Screening films that contain tellurium by ionisation energy

Target: ionisation energy of 5.715 eV, tolerance 0.030 eV, among 13 films that contain tellurium. Ionisation energy is computed per candidate, using PBE in Quantum ESPRESSO. Earlier calculations supply band gap for all candidates, listed below.

| candidate | crystal structure | film | band gap (eV) |
|---|---|---|---|
| Pb4TeS3(100) | C2/m | 7.1 Å | 0.45 |
| Mg2Cd3Te4Se(010) | Cm | 4.6 Å | 2.27 |
| Zn4HgTeSe4(100) | Imm2 | 4.2 Å | 1.65 |
| Zn4CdTe2S3(11-20) | R3m | 4.1 Å | 2.50 |
| MgZn4Te5(11-20) | R3m | 8.8 Å | 1.84 |
| ZnCd2Te3(11-20) | P3m1 | 6.9 Å | 1.52 |
| SnPbTe2(110) | P4/mmm | 16.2 Å | 0.35 |
| Zn4CdTeS4(11-20) | R3m | 8.0 Å | 1.70 |
| BiSb3Te4Se2(010) | Cm | 8.4 Å | 1.03 |
| MgCd4Te5(100) | Imm2 | 7.0 Å | 1.63 |
| Cd5TeSe4(100) | I-4m2 | 8.9 Å | 1.18 |
| Zn5TeSeS3(100) | Imm2 | 6.0 Å | 1.37 |
| Zn4TeSe2S(11-20) | P3m1 | 8.2 Å | 1.88 |

For films that contain tellurium, a larger band gap has mostly gone with a higher ionisation energy in earlier results. That trend steers the selection.

The first crystal calculated is ZnCd2Te3(11-20), with an ionisation energy of 5.286 eV. This lies below the target. A crystal with a larger band gap is tried next: Zn4TeSe2S(11-20), at 1.88 eV. The result is 5.567 eV. The last two points, joined by a straight line, reach the target at band gap ≈ 2.07 eV. Next Mg2Cd3Te4Se(010) (2.27 eV): 5.701 eV. Match found after three runs: this is the crystal that was sought.